We searched 13 crystals of space group R3 for one with a Young's modulus of 179 GPa, to within 8 GPa. Candidates were calculated one after the other with SevenNet-0+D3(BJ) in SevenNet 0.13.0. The following table lists the mean nearest-neighbour distance of each candidate, taken from earlier calculations.

| candidate | mean nearest-neighbour distance (Å) |
|---|---|
| Zn2SiSnO6 | 1.885 |
| Sc2Br3F3 | 2.281 |
| LaGa2BiO6 | 2.056 |
| LaY2ScO6 | 2.196 |
| ScAl2InO6 | 1.927 |
| AlGa2InO6 | 1.940 |
| ScAl2GaO6 | 1.902 |
| Sr2CaGa3Ge3H3 | 2.116 |
| LaYAlGaO6 | 1.997 |
| Sc3AlO6 | 1.979 |
| Mg2GeSnO6 | 1.967 |
| Zn2HgO3 | 2.032 |
| Al2GaInSe6 | 2.535 |

In earlier results for crystals of space group R3, the mean nearest-neighbour distance and the Young's modulus mostly move in opposite directions, so that a larger mean nearest-neighbour distance goes with a lower Young's modulus. We use this to pick candidates.

We started with Mg2GeSnO6, which gives 196 GPa. Too high a value calls for a larger mean nearest-neighbour distance. The next candidate is LaYAlGaO6, at 1.997 Å, and it gives 176 GPa. The search is complete: this is the crystal being looked for.